The task is to find, among 12 crystals of space group I-42m that contain sulfur, one with an effective electron mass of 0.33 mₑ to within 0.02 mₑ. I run PBE in VASP for one candidate after another.

For each candidate, the band gap from earlier calculations is:

<table>
<tr><th>candidate</th><th>band gap (eV)</th></tr>
<tr><td>ZnAg2GeS4</td><td>0.49</td></tr>
<tr><td>Li2Cu2SnS4</td><td>0.39</td></tr>
<tr><td>Zn4TeSe2S</td><td>1.19</td></tr>
<tr><td>HfAg4S4</td><td>1.07</td></tr>
<tr><td>HfCu4S4</td><td>1.48</td></tr>
<tr><td>KNbAg2S4</td><td>0.91</td></tr>
<tr><td>Mg2ZnCdS4</td><td>2.28</td></tr>
<tr><td>Zr3HfS8</td><td>0.96</td></tr>
<tr><td>NaAg2SbS4</td><td>0.68</td></tr>
<tr><td>ZnAg2SiS4</td><td>1.12</td></tr>
<tr><td>KTaAg2S4</td><td>1.26</td></tr>
<tr><td>KNa2PS4</td><td>2.64</td></tr>
</table>

Earlier results for crystals of space group I-42m that contain sulfur show that those with a larger band gap mostly have a larger effective electron mass. I use this to choose the next candidate.

The search begins with ZnAg2SiS4. Its effective electron mass is 0.19 mₑ. Below the target. A crystal with a larger band gap comes next, HfCu4S4 with 1.48 eV, giving 0.34 mₑ. That matches the target of 0.33 mₑ within the tolerance, and I stop after two runs.